### Ionisation energy among films that contain oxygen

The target is an ionisation energy of 6.273 eV, within 0.100 eV. The candidates are 11 films that contain oxygen. They are calculated one after the other with HSEsol in VASP 6.6.1. Before these calculations, the structures had been relaxed with PBEsol.

Below are the candidates with their band gap, taken from earlier calculations.

```
candidate,crystal structure,film,band gap (eV)
Sc2BiBrO4(101),P4/mmm,10.8 Å,3.8
Al2O3(100),C2/m,11.5 Å,6.1
HfO2(100),–,"7 Å, O at the surface",5.3
ZrTiO4(100),I-4m2,5.8 Å,4.2
Cu2O(111),Pn-3m,7.3 Å,2.0
MgZn2O3(110),–,"9 Å, Mg at the surface",2.3
Mg4Sb2O(001),I4/mmm,21.6 Å,0.3
Sr2TiO4(001),I4/mmm,12.5 Å,3.5
WO3(11-20),P6/mmm,8.6 Å,1.7
Mg2Si2SO5(100),–,"12 Å, S at the surface",3.7
Mg2Si2SeO5(100),–,"12 Å, Se at the surface",1.8
```

Among films that contain oxygen, those with a larger band gap mostly have a higher ionisation energy. We use this trend to choose the next candidate.

1. The search begins with Mg2Si2SeO5(100). The result is 4.645 eV.
2. This is too low. The next candidate should have a larger band gap. Sc2BiBrO4(101), at 3.8 eV, gives 6.304 eV.

This is within the tolerance. The search is complete.